Screening crystals that contain palladium for a specified formation energy

We look among 11 crystals that contain palladium for one whose formation energy equals −0.936 eV/atom to within 0.030 eV/atom. Each candidate in turn receives a MACE-MPA-0 calculation in MACE 0.3.16. For each candidate, the volume per atom is already known from previous calculations. The table collects these values.

```json
[
  {"candidate": "NiPdPt", "structure": "P3m1", "volume per atom (Å³)": 14.24},
  {"candidate": "NiPd3Pt2Ge3", "structure": "Pm", "volume per atom (Å³)": 15.02},
  {"candidate": "BaPdSe3", "structure": "P6_3/mmc", "volume per atom (Å³)": 26.00},
  {"candidate": "Fe3Co2Pd7", "structure": "P-4m2", "volume per atom (Å³)": 14.11},
  {"candidate": "YPdSn", "structure": "half-Heusler", "volume per atom (Å³)": 25.02},
  {"candidate": "PdPtGe2", "structure": "P2_1/c", "volume per atom (Å³)": 16.64},
  {"candidate": "MnCoNi5Pd", "structure": "Pmm2", "volume per atom (Å³)": 11.80},
  {"candidate": "LiIn2Pd", "structure": "Heusler", "volume per atom (Å³)": 18.18},
  {"candidate": "Ti2PdPt", "structure": "Pmm2", "volume per atom (Å³)": 15.59},
  {"candidate": "NiPd", "structure": "P4/mmm", "volume per atom (Å³)": 13.25},
  {"candidate": "ScTaGa2Pd2", "structure": "Pmc2_1", "volume per atom (Å³)": 16.67}
]
```

The choice of the next candidate follows a trend seen in earlier results for crystals that contain palladium: a larger volume per atom mostly comes with a lower formation energy.

A first calculation, for Ti2PdPt, returns −0.752 eV/atom. We are above the target and move to LiIn2Pd, whose volume per atom of 18.18 Å³ is larger. This gives −0.461 eV/atom. Contrary to the rule of thumb, LiIn2Pd takes us further from the target. The volume per atom alone does not decide the outcome, and the search goes on. Since the result exceeds the target, the next candidate has a larger volume per atom. We take YPdSn (25.02 Å³) and find −0.874 eV/atom. This result is too high, so we turn to a crystal with a larger volume per atom: BaPdSe3, whose volume per atom is 26.00 Å³. It gives −0.925 eV/atom. Here the result agrees with the target of −0.936 eV/atom, which identifies this crystal as the one sought.